### A crystal with a chosen formation energy from among crystals that contain titanium

Using UPET with PET-OMat-S, we calculate the formation energy of 14 crystals that contain titanium, one at a time, until one reaches -1.7337 eV/atom within 0.0600 eV/atom.

Earlier calculations give the mean nearest-neighbour distance of each candidate, listed below.

```
candidate      structure  mean nearest-neighbour distance (Å)
ZrTiS4              R-3m                                2.509
Ti2Al2Ni2CuRu       P4mm                                2.575
TiTlCuN2           P-4m2                                2.201
Ti2NbPt          Heusler                                2.756
ZrTiSi3Ge           C222                                2.633
Ti2TaPd3Ge3         Amm2                                2.572
Li4Zr3Ti            I4mm                                3.004
TiPtSi              Pnma                                2.482
Ti2Al3              R-3m                                2.833
TiGa2InSb4          Pmm2                                2.733
ZrTi2N3             Immm                                2.136
HfTi2CN2            Imm2                                2.154
HfTi2Mo3N6          P3m1                                2.174
TiAl5Co           P4/mmm                                2.531
```

Earlier results for crystals that contain titanium show that those with a larger mean nearest-neighbour distance mostly have a higher formation energy, which guides our choice among them.

We start with Ti2Al3, which gives -0.1847 eV/atom. The value is above the target. The next candidate should have a smaller mean nearest-neighbour distance. ZrTi2N3 has 2.136 Å, and it gives -1.7467 eV/atom. The search ends here, since this crystal is the one that matches -1.7337 eV/atom.